We now ask at which thickness of a film with (110) faces the ionisation energy of GaP (zinc blende) reaches 5.288 eV, to within 0.006 eV, and we answer this with calculations using PBEsol in VASP 6.6.1. The only settings at which we can run the calculation are 3.8, 7.7, 11.5 and 15.4 Å.

Our first run is made at 11.5 Å and returns 5.303 eV. That lies above the target. With only one run we do not yet know which way to move, so we add a run at 7.7 Å, which yields 5.353 eV. The direction was wrong, so we move to the other side, to 15.4 Å, and find 5.288 eV. Since this is within the tolerance of the target, the search ends at this point.